Calculations with PBE in GPAW are used to find the thickness of a film with (001) faces at which the band gap of TiO2 (I4_1/amd) equals 1.83 eV to within 0.02 eV. No settings other than 4.9, 7.3, 9.7 and 12.1 Å can be run.

At 9.7 Å, the first calculation yields 1.47 eV. The result lies below the target. A second run at 12.1 Å is made to find the direction and yields 1.42 eV. Wrong direction. Going back past the earlier setting to 7.3 Å gives 1.57 eV. The change was in the right direction but too small, so 4.9 Å is run next and gives 1.83 eV. This agrees with the target within tolerance, which ends the search.

All runs from this section are given below in order of execution.

```
thickness (Å)  band gap (eV)
9.7                     1.47
12.1                    1.42
7.3                     1.57
4.9                     1.83
```